It is to be determined at which biaxial strain in the (100) plane the density of BiSBr (Pnma) reaches 6.188 g/cm³, within 0.020 g/cm³. This is answered by calculations with PBE+D3 in SIESTA 5.4.2. No setting other than -3, -1.5, 0, +1.5 and +3 % can be used in a run.

Starting at 0 %, the first result is 6.388 g/cm³. So far the result is too high. It is known that stretching a crystal usually lowers its density. The search is therefore moved to +1.5 %, and 6.288 g/cm³ is obtained. A straight line through the last two runs reaches the target at about +3.0 %. The nearest available setting, +3 %, is used next and gives 6.196 g/cm³. With this result inside the tolerance, the search is complete after three runs.